This section shows how the strain along [0001] under uniaxial stress needed for a mean nearest-neighbour distance of 2.377 Å in Ni2Ge (P6_3/mmc) can be found by calculation. We accept a deviation of 0.001 Å and use PBEsol in GPAW 26.7.0. Only the settings 0, +1, +2 and +3 % are available for the calculations.

Our starting point is 0 %, which gives 2.366 Å. The current value is too low. From physics we expect the following: stretching a crystal usually moves its atoms apart. Following this, we continue with +1 % and obtain 2.372 Å. A straight line through the last two results reaches the target at about +1.8 %. The nearest available setting is +2 %, which gives 2.377 Å. The value agrees with the target of 2.377 Å within the tolerance, which concludes the search after three runs.

Each run mentioned in this section appears in the table below, in chronological order.

| strain (%) | mean nearest-neighbour distance (Å) |
|---|---|
| 0 | 2.366 |
| 1 | 2.372 |
| 2 | 2.377 |